This search goes through 9 crystals that contain nickel, calculating one linear thermal expansion coefficient at 300 K at a time with PBEsol in VASP, until one comes within 0.2 ×10⁻⁶/K of 10.3 ×10⁻⁶/K.

For each candidate we already have the shear modulus from previous calculations:

```
candidate              shear modulus (GPa)
ZrNiSn (half-Heusler)                79.76
ScNiSb (half-Heusler)                72.70
TaNi2 (I4/mmm)                       81.30
NbAlNi2 (Heusler)                    56.90
InNi3N (Pm-3m)                       73.69
NiCu3 (P-6m2)                        66.25
Ni2B (I4/mcm)                       112.55
NiCu2 (Immm)                         71.26
AlNiCu2 (P2/m)                       48.85
```

In earlier results for crystals that contain nickel, the shear modulus and the linear thermal expansion coefficient at 300 K mostly move in opposite directions, so a higher shear modulus points to a smaller linear thermal expansion coefficient at 300 K. This guides the choice.

The search starts with AlNiCu2, which gives 12.9 ×10⁻⁶/K. Too high. The next choice is InNi3N, with a higher shear modulus of 73.69 GPa, and it yields 11.0 ×10⁻⁶/K. The linear estimate from the last two results is a shear modulus of about 82.84 GPa. The closest remaining candidate is TaNi2, with 81.30 GPa, and it yields 8.1 ×10⁻⁶/K. Too low. The next choice is ZrNiSn, with a lower shear modulus of 79.76 GPa, and it yields 8.1 ×10⁻⁶/K. The search ends without finding the crystal. As the rule guiding the search and the results so far suggest, its shear modulus should be between 73.69 GPa and 79.76 GPa. No candidate that has not yet been tried lies in this interval. Of the crystals computed, InNi3N gave the closest value, 11.0 ×10⁻⁶/K.